## Exercise: choosing among crystals of three elements by volume per atom

Exercise: which of 10 crystals of three elements has a volume per atom of 26.8 Å³, within 0.7 Å³? The volume per atom is calculated with PBE in VASP, one candidate at a time. The mean atomic mass of each candidate is already known:

<table>
<tr><th>candidate</th><th>structure</th><th>mean atomic mass (u)</th></tr>
<tr><td>Tl3ICl2</td><td>P-3m1</td><td>135.16</td></tr>
<tr><td>ScSb2N3</td><td>P4/mmm</td><td>55.08</td></tr>
<tr><td>AlGa3N2</td><td>R-3m</td><td>44.03</td></tr>
<tr><td>ZrSiS</td><td>P4/nmm</td><td>50.46</td></tr>
<tr><td>Li2AlH5</td><td>P3m1</td><td>5.74</td></tr>
<tr><td>MgNi3Te4</td><td>I-42m</td><td>88.85</td></tr>
<tr><td>SnPb3S4</td><td>Fmm2</td><td>108.57</td></tr>
<tr><td>Cu2PbS4</td><td>P1</td><td>66.08</td></tr>
<tr><td>Ga3As2P</td><td>P6_3mc</td><td>65.00</td></tr>
<tr><td>Al2BN3</td><td>I4/mmm</td><td>17.80</td></tr>
</table>

Guide: in earlier results for crystals of three elements, the volume per atom is mostly larger where the mean atomic mass is higher.

1. Calculating Al2BN3 first yields a volume per atom of 7.6 Å³.
2. The result is below the target, so we move to a higher mean atomic mass and take SnPb3S4, at 108.57 u. Result: 26.9 Å³.

The search ends here: this crystal is the one sought, after two runs.